Determination of the biaxial strain in the (001) plane that yields a target strain normal to the plane in Co (fcc)

At which biaxial strain in the (001) plane does the strain normal to the plane of Co (fcc) attain -3.1 %, within a tolerance of 0.3 %? This question is addressed by PBE calculations in Quantum ESPRESSO. In the present work, only the settings -2.4, -1.2, +1.2 and +2.4 % were accessible to calculation.

A first calculation is made at -1.2 %, giving 1.4 %.

The current value is too high. As a crystal that is stretched in a plane usually gets thinner across it, the appropriate next setting is +2.4 %, for which the calculation returned -3.0 %.

This value lies within the tolerance, and the search therefore ends after two runs.